The question was at which pressure Pb3Te2Se (P-3m1) would have a density of 8.08 g/cm³, to within 0.03 g/cm³. Calculations with PBE in VASP were used to answer it. For this question, the available settings were 0, 1, 2 and 3 GPa, and each run used one of these values.

I started at 3 GPa, which gave 8.40 g/cm³.

At this point the value was too high. From physics, pressure raises the density. Following this, 1 GPa was run next and gave 8.07 g/cm³.

The result was within the tolerance, and the search ended here after two runs.